## Screening crystals that contain antimony for a target mean nearest-neighbour distance

Target: a mean nearest-neighbour distance of 1.7310 Å, within 0.0400 Å, among 12 crystals that contain antimony. Each candidate is calculated in turn with PBEsol in VASP. Each candidate's mean atomic mass is available beforehand, as listed here.

| candidate | structure | mean atomic mass (u) |
|---|---|---|
| Sc2B2SbP3 | Fmm2 | 41 |
| Ga3InSb4 | P-4m2 | 101 |
| Al2GaIn3Sb4As2 | C2 | 92 |
| Al4BiSb3 | Pmm2 | 85 |
| HoPtSb | half-Heusler | 161 |
| Si3Sb4O12 | I-43d | 40 |
| NbSbO4 | Pnna | 46 |
| LaPd2Sb2 | P4/nmm | 119 |
| Ga4Sb2AsP | Pm | 79 |
| B3SbN4 | P-43m | 26 |
| Sb2Te2Se | C2/m | 116 |
| Al2B3Sb5 | R3m | 70 |

As earlier results for crystals that contain antimony show, a higher mean atomic mass usually means a larger mean nearest-neighbour distance. Candidates are chosen with this in mind.

Starting with Ga3InSb4 gives a mean nearest-neighbour distance of 2.6772 Å. That is too high, so a crystal with a lower mean atomic mass is next: B3SbN4, with a mean atomic mass of 26 u. It gives 1.7280 Å. Result within tolerance: B3SbN4, with 1.7280 Å. Runs made: two runs.